Using r2SCAN+rVV10 in the unnamed code, the maximum zone-centre phonon frequency without LO shift was computed candidate by candidate to find, among 10 crystals of space group P-3m1 that contain tellurium, one at 243 cm⁻¹ within 4 cm⁻¹.

The previously known mean atomic mass of the candidates is tabulated below.

```
candidate  mean atomic mass (u)
Ba2Bi2Te5                   148
Sr2Bi2Te5                   137
In2Ge2Te5                   113
GeSb4Te7                    121
PtSnTe4                     137
GeBi4Te7                    150
Sc2Ge2Te5                    97
Pb2Bi2Te5                   163
Sc4GeTe7                     95
Ge2As2Te5                   104
```

For crystals of space group P-3m1 that contain tellurium, earlier results indicated that the maximum zone-centre phonon frequency without LO shift was mostly lower when the mean atomic mass was higher. The choice of candidates followed this trend.

We began with PtSnTe4, which gave 178 cm⁻¹. As the result was too low, Ge2As2Te5 followed, with a lower mean atomic mass of 104 u. It gave 194 cm⁻¹. To raise the result, we selected Sc4GeTe7, whose mean atomic mass of 95 u was lower, and obtained 254 cm⁻¹. From a straight line through the two latest results, the target was expected near a mean atomic mass of 97 u. We therefore calculated Sc2Ge2Te5, with 97 u, and obtained 246 cm⁻¹. The target was met by Sc2Ge2Te5, at 246 cm⁻¹, after four runs.